**Biaxial strain in the (001) plane required for a given density of ZnO (zinc blende)**

Calculations with Tersoff in LAMMPS determine which biaxial strain in the (001) plane brings the density of ZnO (zinc blende) to 5.766 g/cm³, within 0.004 g/cm³. Runs are possible only at the following settings: -0.75, 0, +0.75 and +1.5 %.

The first run, at 0 %, gives 5.730 g/cm³. -0.75 % is chosen next because the value so far is too low and stretching a crystal usually lowers its density. It gives 5.768 g/cm³. With this result inside the tolerance of the target, the search is complete.